# Target longitudinal speed of sound: candidates from crystals of two elements

We are looking for a crystal with a longitudinal speed of sound of 9.20 km/s, give or take 0.20 km/s, among 16 crystals of two elements. Each candidate is calculated in turn with PET-OMat-S, using UPET.

The volume per atom of each candidate is known from earlier calculations:

```
candidate,volume per atom (Å³)
GaIn3 (Cmmm),25.276
CuSn (NiAs type),19.406
TiMo3 (Cmmm),15.867
La5Sn3 (P6_3/mcm),34.316
ThBi3 (Cu3Au type),30.821
MgO (wurtzite),12.206
Si9C (R3m),18.368
Ti2N (P-31m),12.298
Co3Rh (Cu3Au type),11.874
NbAl (Cmmm),16.956
MnSb4 (C2/m),26.880
TiO2 (rutile),10.702
Ni6Pt (R-3m),11.721
Cu3Ge (Cu3Au type),12.786
ThP2 (Pnma),21.714
Ni7W (Fm-3m),11.372
```

As a guide: in earlier results for crystals of two elements, a larger volume per atom usually came with a lower longitudinal speed of sound. The calculation for Ni7W, the first candidate, gives 5.62 km/s. Too low. Moving to a smaller volume per atom, we try TiO2 (10.702 Å³), which gives 9.30 km/s. That matches the target of 9.20 km/s. Search closed after two runs.